To find which of 9 crystals of space group C2/m has a minimum direct gap of 3.7 eV within 0.1 eV, I calculated the candidates one by one with optB86b-vdW in VASP 6.6.1. The crystal structures had been relaxed with PBE+D3(BJ) before these calculations. The mean atomic mass of each candidate is already known and is listed in the following table.

```
candidate  mean atomic mass (u)
BiSbTeSe2                 123.3
MoSeS                      69.0
YCl3                       48.8
ZrHfS4                     66.3
WMoS4                      68.0
ZnCdCl4                    53.3
Hf2TiS6                    66.4
AlCuI4                     99.7
ZrSeS                      67.4
```

Among crystals of space group C2/m, a higher mean atomic mass has mostly gone with a smaller minimum direct gap in earlier results, and I chose candidates accordingly.

The minimum direct gap of ZrSeS, the first candidate, is 0.5 eV.

To raise the result, I turned to YCl3, which has a lower mean atomic mass of 48.8 u. Its result is 4.6 eV.

Drawing a straight line through the two most recent results gives a mean atomic mass of roughly 52.9 u. I therefore calculated ZnCdCl4 (53.3 u), the nearest candidate left, and obtained 3.8 eV.

The search therefore ends here, with this crystal as the one sought.